Here 10 crystals of the WC type are screened for a Young's modulus of 115 GPa, with a tolerance of 10 GPa, by calculating one candidate after the other with PET-MAD-S 1.6 in UPET.

The table below lists the formation energy for each candidate, taken from earlier calculations.

| candidate | formation energy (eV/atom) |
|---|---|
| MoN | -0.4385 |
| MoP | -0.6951 |
| AuRu | 0.4971 |
| CuIr | 0.0865 |
| GaP | 0.1394 |
| AuPt | 0.0649 |
| HfS | -1.7101 |
| AlAg | -0.0236 |
| NbN | -1.3673 |
| SrLa | 0.1278 |

The choice of candidates is guided by earlier results for crystals of the WC type, in which a higher formation energy has mostly gone together with a lower Young's modulus.

1. First up is NbN, with a result of 466 GPa.
2. Being too high, this calls for a candidate with a formation energy that is higher. AuRu, at 0.4971 eV/atom, gives 109 GPa.

This is the crystal we were looking for, so the search stops here.